The minimum direct gap of YSc2InN4 (I4/mmm) is to be brought to 0.63 eV, within 0.01 eV. The required strain along [110] under uniaxial stress is found by runs with PBE, done in CP2K 2026.2. Calculations can be carried out at -2.4, -1.6, -0.8 and 0 %, and at no other settings.

The starting point is 0 %. There, 0.70 eV is found.
Too high a value was returned by the first run. That run had been made at an extreme setting. For this reason the remaining candidates all lie on one side, and -0.8 % is taken next. The result is 0.67 eV.
The target is placed at about -1.87 % by a straight line through the last two runs. The run at -1.6 %, the nearest setting, gives 0.63 eV.
The target of 0.63 eV is therefore reached within the tolerance. The search stops here.